## The volume per atom of GaN (wurtzite) as a function of share of N replaced by As, with a search for a target value

For GaN (wurtzite), I want the share of N replaced by As that puts the volume per atom at 16.3 Å³, within 0.6 Å³. The runs use SOGGA in VASP. The available settings are 0, 33.3, 50, 83.3 and 100 %, and I have no runs between them.

At 83.3 %, the first result is 20.1 Å³.

The value is too high. With only one run the direction is unknown, so I try 50 % next, which gives 16.0 Å³.

This is within the tolerance, so I stopped after two runs.